We want the in-plane stress of TiWAs2 (Imm2) to come to 1.12 GPa, give or take 0.20 GPa, and we look for the biaxial strain in the (010) plane that does this. Each run is an optB88-vdW calculation in CP2K. We can only run the calculation at the following settings: -1, -0.5, +0.5 and +1 %.

The first run, at -0.5 %, gives -1.11 GPa. At this point the value is too low. Recall that more stretching needs more tensile stress. Following this, we move to +1 %, which gives 2.30 GPa. A linear estimate from the last two runs puts the target near +0.48 %. We run at +0.5 %, the closest available setting, and get 1.14 GPa. With this, we are within the tolerance of the target, and no further runs are needed.

The following table summarises the runs discussed so far, from first to last.

```json
[
  {"strain (%)": -0.5, "in-plane stress (GPa)": -1.11},
  {"strain (%)": 1, "in-plane stress (GPa)": 2.30},
  {"strain (%)": 0.5, "in-plane stress (GPa)": 1.14}
]
```